# Search among crystals with the rock-salt structure that contain carbon for a target bulk modulus

Which of 11 crystals with the rock-salt structure that contain carbon has a bulk modulus of 145 GPa, within 4 GPa? The search answers this by calculating one candidate at a time with PET-MAD-S 1.6 in UPET.

The mean nearest-neighbour distance of each candidate is known from earlier calculations. The table lists these values.

| candidate | mean nearest-neighbour distance (Å) |
|---|---|
| HfC | 2.3207 |
| VC | 2.0722 |
| SiC | 2.0170 |
| ScC | 2.3414 |
| TiC | 2.1723 |
| TaC | 2.2308 |
| InC | 2.3930 |
| GeC | 2.1677 |
| SnC | 2.3725 |
| NbC | 2.2501 |
| WC | 2.1787 |

For crystals with the rock-salt structure that contain carbon, earlier results link mean nearest-neighbour distance and bulk modulus. A higher value of one mostly comes with a lower value of the other. The choice of candidates follows this.

The first candidate is HfC. Its bulk modulus comes out as 220 GPa. Too high a value calls for a larger mean nearest-neighbour distance. The next candidate is InC, at 2.3930 Å. The result is 141 GPa. This value is close enough to the target. No further crystal is checked.